The task is to find which of 11 films that contain tellurium has an electron affinity of 4.104 eV, to within 0.060 eV. We work through the candidates one by one. The calculations use RPBE in GPAW. The structures used here come from an earlier relaxation with PBEsol. Below is the band gap of each candidate. These numbers are from earlier calculations.

| candidate | crystal structure | film | band gap (eV) |
|---|---|---|---|
| Ga2Te3(11-20) | R-3m | 8.1 Å | 0.8 |
| Zn3Te2Se(11-20) | P3m1 | 4.2 Å | 2.8 |
| Zn6TeSe3S2(100) | C2 | 11.9 Å | 1.9 |
| Zn4TeS3(11-20) | P3m1 | 9.8 Å | 1.9 |
| Cd4HgTe5(100) | I-4 | 20.5 Å | 0.7 |
| GaInTe5(100) | I-4 | 11.9 Å | 1.0 |
| ZnTe(110) | zinc blende | 4.3 Å | 2.6 |
| ZnCd2Te3(110) | Cmc2_1 | 4.4 Å | 2.8 |
| Sn2PbTe2Se(11-20) | P3m1 | 4.4 Å | 1.0 |
| MgTe3(100) | P-42_1m | 3.9 Å | 1.0 |
| ZnCdTe2(11-20) | R3m | 6.6 Å | 1.8 |

Among films that contain tellurium, a larger band gap mostly goes with a smaller electron affinity. This is known from earlier results. It guided my choice.

First we calculate ZnTe(110). It gives 2.607 eV. The result is below the target. The next candidate should have a smaller band gap. We choose Cd4HgTe5(100), at 0.7 eV. It gives 4.145 eV. This is within the tolerance. So this crystal is the one, found after two runs.